A search among crystals that contain arsenic for a prescribed band gap

Objective: one of 8 crystals that contain arsenic with a band gap of 0.412 eV, to within 0.040 eV. Method: PBEsol in GPAW, one candidate per run. Structural relaxation was performed with PBE before the property calculations.

Prior values of mean atomic mass for every candidate are given in the table below.

| candidate | mean atomic mass (u) |
|---|---|
| InBSbAs (Pmm2) | 80.58 |
| Ga2SbAs (Pmm2) | 84.03 |
| Al2In2AsP3 (Cm) | 56.43 |
| RuAs2 (Pnnm) | 83.64 |
| HgSiAsN (P3m1) | 79.40 |
| PbAs2O6 (P-31m) | 50.34 |
| Cu4Sn4AsP3 (P-43m) | 74.74 |
| AlIn2As2P (Cm) | 72.91 |

For crystals that contain arsenic, a smaller band gap is mostly found together with a higher mean atomic mass, according to earlier results. Candidates are chosen accordingly.

The first calculation, for PbAs2O6, yields 2.029 eV. This is above the target, so the next candidate has a higher mean atomic mass: InBSbAs, with a mean atomic mass of 80.58 u. It gives 0.000 eV. A linear estimate in mean atomic mass gives about 74.44 u. The best match left is Cu4Sn4AsP3 (74.74 u), with 0.000 eV. The value falls short of the target. AlIn2As2P, whose mean atomic mass is lower at 72.91 u, is calculated next. It gives 0.398 eV. The crystal therefore matches the target of 0.412 eV within tolerance, after four runs.